To find a crystal with a density of 18.33 g/cm³, within 0.40 g/cm³, among 12 crystals of space group I4/mmm that contain hydrogen, the candidates are calculated successively with PBE in VASP 6.6.1. The mean atomic mass of each candidate, already known, is listed in the following table.

```
candidate	mean atomic mass (u)
Al2H	18.32
K2H	26.40
In3B2H3	46.14
HfH6	26.36
HgH3	50.90
BaH4	28.27
TiH2	16.63
Li2H	4.96
Na2H	15.66
MgIr2H2	82.15
Pt2H	130.39
Dy2H	108.67
```

In earlier results for crystals of space group I4/mmm that contain hydrogen, the mean atomic mass and the density mostly rise together, those with a higher mean atomic mass having a higher density. This serves as a guide to the choice. The search begins with Dy2H, whose density is calculated to be 8.34 g/cm³. The result lies below the target. A candidate with a higher mean atomic mass is therefore selected, namely Pt2H, at 130.39 u, and its calculation yields 18.36 g/cm³. Accordingly, this is the crystal that was looked for, and no further candidates need be examined.